## Tuning the minimum direct gap of AlCuO2 (P6_3/mmc) by biaxial strain in the (0001) plane

We looked for the biaxial strain in the (0001) plane at which AlCuO2 (P6_3/mmc) has a minimum direct gap of 2.542 eV, to within 0.006 eV, using PBEsol+D3 in SIESTA 5.4.2. The possible settings were -1.2, 0, +1.2 and +2.4 %, and runs were restricted to these.

At 0 %, the first calculation gave 2.581 eV.

Because the value was too high and one run gave no direction, we made a second run at +2.4 %. It came out at 2.658 eV.

Drawing a straight line through the last two results put the target near −1.2 %. The closest setting we could use was −1.2 %. It gave 2.541 eV.

It lay within the tolerance, and the search stopped there.